For EuZnCdP2 (P3m1), the biaxial strain in the (11-20) plane is varied until the mean nearest-neighbour distance comes within 0.003 Å of 2.553 Å. All runs use PBEsol in VASP. Only -3, -1.5, 0, +1.5 and +3 % can be used as settings.

At +1.5 %, the first result is 2.605 Å. The value so far is too high. It is known that stretching a crystal usually moves its atoms apart. The next setting is therefore -1.5 %. It gives 2.578 Å.

The last two points, joined by a straight line, meet the target at about -4.3 %. The closest setting on offer is -3 %. There the value is 2.554 Å. This lies close enough to the target of 2.553 Å. The search stops after three runs.

Runs, in the order performed:

| strain (%) | mean nearest-neighbour distance (Å) |
|---|---|
| 1.5 | 2.605 |
| -1.5 | 2.578 |
| -3 | 2.554 |